**Choosing the pressure that gives InTlSeS (P4/mmm) a wanted density**

The question is at which pressure the density of InTlSeS (P4/mmm) reaches 7.178 g/cm³, within 0.010 g/cm³. Calculations with PBE in GPAW answer it. We can run calculations at the following settings only: 0, 0.5, 1 and 2 GPa.

The first setting tried is 2 GPa. The calculation gives 7.313 g/cm³. At this point the value is too high. The relevant fact is that pressure raises the density. This points to 1 GPa as the next setting. The run gives 7.183 g/cm³. The result falls inside the tolerance. The search is complete.